The search asks which of 10 aluminium-doped crystals has a substitution energy of -3.3 eV, within 0.1 eV. The substitution energy is calculated with PET-OMat-S in UPET, one candidate at a time. Earlier calculations supply the change in volume per atom of the candidates, and the table below gathers these values.

| candidate | crystal structure | defect | change in volume (%) |
|---|---|---|---|
| Si3GeSn | R3m | Al-doped, cell of 30 atoms | 0.719 |
| PbO2 | Pbcn | Al-doped, cell of 24 atoms | -4.716 |
| CoNi2RuSi8 | P2/m | Al-doped, cell of 24 atoms | 3.602 |
| Si5Ge2 | R3m | Al-doped, cell of 42 atoms | 0.640 |
| MoSiC2 | P-4m2 | Al-doped, cell of 32 atoms | -0.354 |
| Si3GeSn2N8 | Imm2 | Al-doped, cell of 28 atoms | 1.836 |
| HfGeSn2O8 | Immm | Al-doped, cell of 24 atoms | -2.964 |
| Si7Ge3 | R3m | Al-doped, cell of 30 atoms | 0.683 |
| Sn3N4 | P6_3/m | Al-doped, cell of 28 atoms | -2.396 |
| MgZn2O3 | Cm | Al-doped, cell of 36 atoms | -0.094 |

For aluminium-doped crystals, earlier results show that the change in volume per atom and the substitution energy mostly rise together, with a larger change in volume per atom usually meaning a higher substitution energy. This pattern guided which candidates were tried.

Calculating Al-doped MgZn2O3 first yields a substitution energy of -2.6 eV.

Being above the target, this calls for a smaller change in volume per atom. The next candidate is therefore Al-doped MoSiC2, whose change in volume per atom of -0.354 % leads to -1.8 eV.

The result for Al-doped MoSiC2 moved away from the target, against the rule of thumb, which shows that the change in volume per atom is not all that matters. The search continues from here. To bring the value down, the search turns to Al-doped Sn3N4, which has a smaller change in volume per atom of -2.396 %. Its result is -2.0 eV.

The result is too high. A crystal with a smaller change in volume per atom is chosen next, namely Al-doped PbO2, with -4.716 %, and the calculation gives -3.3 eV.

With this the search ended, since this crystal meets the target of -3.3 eV, after four runs in total.